A target density among crystals of two elements

Which of 11 crystals of two elements has a density of 5.28 g/cm³, within 0.20 g/cm³? The density is calculated with PBEsol in the unnamed plane-wave code, one candidate at a time. The known mean atomic masses of the candidates are listed below.

```
candidate            mean atomic mass (u)
Ta3Si (P4_2/n)                      142.7
CuF2 (P4/mmm)                        33.8
TiSi (Pm)                            38.0
Cr3C2 (Cmcm)                         36.0
CaSe (zinc blende)                   59.5
GeSe (rock salt)                     75.8
MoS2 (2H-MoS2 type)                  53.4
Sn3Se (I4mm)                        108.8
Zr3N (P6_322)                        71.9
TlI (CsCl type)                     165.6
FeAs (CsCl type)                     65.4
```

Earlier results for crystals of two elements link mean atomic mass and density: where the mean atomic mass is higher, the density is mostly higher. This rule guides the search.

The search starts with Zr3N, which gives 6.72 g/cm³.

The result is too high. Next is MoS2, whose mean atomic mass is lower at 53.4 u, and it gives 5.42 g/cm³.

Its result matches the target of 5.28 g/cm³ within the tolerance, and the search stops after two runs.